## Finding the biaxial strain in the (11-20) plane that gives InSb (wurtzite) a chosen strain normal to the plane

At which biaxial strain in the (11-20) plane does InSb (wurtzite) reach a strain normal to the plane of 0.4 %, within 0.1 %? We answer this with MACE-MPA-0 calculations in MACE. The available settings are -1, -0.5, +0.5 and +1 %, and runs are limited to these.

At -1 %, the first result is 0.9 %. The value so far is too high. Since a crystal that is stretched in a plane usually gets thinner across it, the next run uses +0.5 %, which gives -0.4 %. The linear estimate from the last two runs is about -0.42 %. At -0.5 %, the nearest setting available, the result is 0.4 %. After three runs, -0.5 % gives 0.4 %, which meets the target of 0.4 %.